Selection of a crystal with a required Young's modulus from crystals of space group P-6m2

The question addressed here is which of 11 crystals of space group P-6m2 reaches a Young's modulus of 195.57 GPa, with a tolerance of 6.00 GPa. It is answered by calculating the Young's modulus with MEAM in LAMMPS 22 Jul 2025, candidate by candidate. The following table lists the volume per atom of the candidates, taken from previous calculations.

```json
[
  {"candidate": "MgAl7", "volume per atom (Å³)": 17.41},
  {"candidate": "MnCo3", "volume per atom (Å³)": 11.27},
  {"candidate": "Co5Pd3", "volume per atom (Å³)": 12.61},
  {"candidate": "CoCu", "volume per atom (Å³)": 11.48},
  {"candidate": "FeCo9", "volume per atom (Å³)": 11.12},
  {"candidate": "Al3Co", "volume per atom (Å³)": 14.84},
  {"candidate": "Ti7V", "volume per atom (Å³)": 17.08},
  {"candidate": "YMg", "volume per atom (Å³)": 28.48},
  {"candidate": "CrNi3", "volume per atom (Å³)": 11.21},
  {"candidate": "Co5Cu", "volume per atom (Å³)": 11.22},
  {"candidate": "LiMg2", "volume per atom (Å³)": 21.71}
]
```

Earlier results for crystals of space group P-6m2 show that those with a larger volume per atom mostly have a lower Young's modulus. This trend guides the choice of the next candidate. Calculated first, LiMg2 gives a Young's modulus of 24.52 GPa. Too low. The search turns to CrNi3, whose volume per atom of 11.21 Å³ is smaller, and finds 193.54 GPa. After two runs, CrNi3 is found to meet the 195.57 GPa target, with a calculated value of 193.54 GPa.